### Searching crystals that contain zirconium for a target density of states near the Fermi level

Which of 10 crystals that contain zirconium has a density of states near the Fermi level of 1.069 states/eV per atom, within 0.030 states/eV per atom? We answer this by calculating one candidate at a time with TPSS in Quantum ESPRESSO 7.5. Structural relaxation was done beforehand, with r2SCAN.

For every candidate, the mean atomic mass is known beforehand. It is given in the following table.

```
candidate	mean atomic mass (u)
ZrHfTi2N4 (Cmmm)	52.7
ZrMoCN (P3m1)	53.3
ZrTi2MoSi4 (C2/m)	49.4
ZrN (NiAs type)	52.6
LaZr3Si4 (Pm)	65.6
Zr2Ir (I4/mcm)	124.9
ZrN (rock salt)	52.6
ZrTi2MoC4 (C2/m)	41.4
ZrAg (R-3m)	99.5
LaZrAl8 (C2/m)	44.6
```

Among crystals that contain zirconium, a higher mean atomic mass mostly goes with a higher density of states near the Fermi level, as earlier results show. We use this to choose which candidate to calculate.

The first calculation, for LaZr3Si4, gives 0.436 states/eV per atom.

Too low. The next candidate should have a higher mean atomic mass, so we take Zr2Ir, whose mean atomic mass is 124.9 u. Result: 1.067 states/eV per atom.

That meets the target of 1.069 states/eV per atom, so the search stops with this crystal.